Which of the crystals of space group P-4m2 has the elastic constant C11 we want

To find, among 11 crystals of space group P-4m2, the one with an elastic constant C11 of 246 GPa, within 7 GPa, I calculated the candidates one by one using r2SCAN in VASP 6.6.1.

The following table gives the mean nearest-neighbour distance of all the candidates, as found in earlier calculations.

```json
[
  {"candidate": "SiSn3", "mean nearest-neighbour distance (Å)": 2.69},
  {"candidate": "AgGaS2", "mean nearest-neighbour distance (Å)": 2.36},
  {"candidate": "CsKMgSe2", "mean nearest-neighbour distance (Å)": 3.00},
  {"candidate": "In2BiP", "mean nearest-neighbour distance (Å)": 2.69},
  {"candidate": "In2PN", "mean nearest-neighbour distance (Å)": 2.30},
  {"candidate": "TlCuS2", "mean nearest-neighbour distance (Å)": 2.38},
  {"candidate": "Si3Pb", "mean nearest-neighbour distance (Å)": 2.46},
  {"candidate": "GaAlAs2", "mean nearest-neighbour distance (Å)": 2.46},
  {"candidate": "AlInB2N4", "mean nearest-neighbour distance (Å)": 1.74},
  {"candidate": "Al3CuAs2Se2", "mean nearest-neighbour distance (Å)": 2.43},
  {"candidate": "Al2SbAs", "mean nearest-neighbour distance (Å)": 2.54}
]
```

Among crystals of space group P-4m2, a larger mean nearest-neighbour distance has mostly gone with a lower elastic constant C11 in earlier results, which helped decide which candidate to try. I started with SiSn3, whose elastic constant C11 came out at 98 GPa. That is too low, so next I took a crystal with a smaller mean nearest-neighbour distance: In2PN, whose mean nearest-neighbour distance is 2.30 Å. It gave 163 GPa. A straight line through the last two results puts the target at a mean nearest-neighbour distance of about 1.80 Å. Of the crystals left, AlInB2N4 comes nearest, at 1.74 Å, and it gave 485 GPa. No match turned up. Based on the rule behind the search and on what we have so far, the mean nearest-neighbour distance of the crystal we are after ought to lie between 1.74 Å and 2.30 Å. The untried candidates all fall outside that range, so the search stops here, with In2PN at 163 GPa as the closest result.